### Screening films that contain iron for a target maximum atomic spin moment

Which of 12 films that contain iron has a maximum atomic spin moment of 2.964 μB, within 0.040 μB? The maximum atomic spin moment is calculated for one candidate at a time with WC in SIESTA 5.4.2. Structural relaxation preceded the calculations and was done with PBE. The table below lists the density of states near the Fermi level of each candidate, taken from earlier calculations.

| candidate | crystal structure | film | DOS within 0.2 eV of the Fermi level (states/eV per atom) |
|---|---|---|---|
| FeCoB2(100) | Pmn2_1 | 7.5 Å | 0.62 |
| Fe3Ni2(001) | C2/m | 16.5 Å | 0.91 |
| FeCo2Pt3(010) | C2/m | 7.6 Å | 1.20 |
| ZnFeNiSn(110) | P4mm | 6.4 Å | 0.73 |
| MnFe2CoNi2(001) | P2/m | 18.3 Å | 0.69 |
| Fe2TeSe(11-20) | P-6m2 | 8.0 Å | 1.30 |
| Fe3Co2B5(010) | – | 7 Å, Co at the surface | 0.84 |
| TiFeSb4(100) | I422 | 13.3 Å | 0.59 |
| Fe3Pd(010) | Cmmm | 6.3 Å | 0.91 |
| Mn2Fe3B5(010) | – | 7 Å, Mn at the surface | 0.71 |
| FeNiB2(010) | Amm2 | 8.7 Å | 0.52 |
| Fe2NiPt(110) | Pmmm | 6.4 Å | 0.90 |

Among films that contain iron, a higher density of states near the Fermi level has mostly gone with a larger maximum atomic spin moment in earlier results, and the search uses this as a guide. The search begins with Fe3Co2B5(010), which gives 1.343 μB. Since the result is too low, the next candidate has a higher density of states near the Fermi level. Fe2TeSe(11-20), with 1.30 states/eV per atom, gives 3.223 μB. From a linear estimate through the last two results, the target lies near a density of states near the Fermi level of 1.24 states/eV per atom. The closest remaining candidate is FeCo2Pt3(010), at 1.20 states/eV per atom, which gives 3.284 μB. For FeCo2Pt3(010), the value moved the wrong way despite the density of states near the Fermi level, which shows that the density of states near the Fermi level does not decide everything. The search continues from here. The next candidate, Fe3Pd(010), has a lower density of states near the Fermi level (0.91 states/eV per atom), as the last result was too high. It gives 2.973 μB. The target of 2.964 μB is met within the tolerance by this crystal, and no further candidates are needed.